At which biaxial strain in the (100) plane does the volume per atom of CrN (I4/mmm) reach 8.506 Å³, within 0.020 Å³? We answer this with MACE-MPA-0 calculations in MACE. The available settings are -2.4, -1.2, 0, +1.2 and +2.4 %. Runs at any other setting are not possible.

We begin with 0 % and obtain 8.653 Å³. From physics we know that stretching a crystal usually gives it more volume. The current value is too high, so we move to -1.2 %. The result is 8.576 Å³. The linear estimate from the last two runs is about -2.3 %. The closest setting we can use is -2.4 %. There the result is 8.494 Å³. That is within the tolerance, so the search stops here.